The task is to locate the biaxial strain in the (001) plane for which the volume per atom of Ti3SiO8 (P2/m) equals 9.73 Å³, with a tolerance of 0.02 Å³. All runs use PBEsol in ABINIT. Because the runs were restricted to -3.6, -2.4, -1.2 and 0 %, intermediate settings are not considered here.

A first calculation is made at −1.2 % and gives 9.62 Å³. Given that stretching a crystal usually gives it more volume, and that the present value is too low, the setting 0 % follows. Its result is 9.72 Å³. In total two runs were needed, as this result falls within the tolerance.